For Nb2Co2SiGe (P-4m2), the strain along [001] under uniaxial stress is to be found at which the density equals 7.48 g/cm³ to within 0.01 g/cm³. The question is answered by calculations with r2SCAN, using VASP 6.6.1. No settings other than -2.4, -1.2, 0, +1.2 and +2.4 % were considered in the calculations.

First, a run at +2.4 % is performed, giving 7.43 g/cm³. The next run used +1.2 %, which gave 7.48 g/cm³. This setting was chosen on the side indicated by physics, since stretching a crystal usually lowers its density and the preceding value was too low. The target 7.48 g/cm³ is thereby reached within the tolerance, and no further runs were made.